For Ga2AsP (P-4m2), the aim is a minimum direct gap of 1.028 eV, within 0.020 eV, and the biaxial strain in the (001) plane needed for it is sought through calculations with LDA in SIESTA 5.4.2. Runs could be performed at -2, -1, 0, +1 and +2 % and at no other settings.

To begin with, a run at -1 % gives 1.219 eV. The value exceeds the target, and with only one run the direction is unknown. A second run at 0 % gives 1.165 eV. Drawing a straight line through the last two results puts the target near +2.5 %, so the next run is at +2 %, the closest setting available. It gives 0.867 eV. By a linear estimate from the last two runs, the target lies at about +0.9 %. At +1 %, the nearest setting available, the value is 1.029 eV. The result falls within the tolerance, which concluded the search.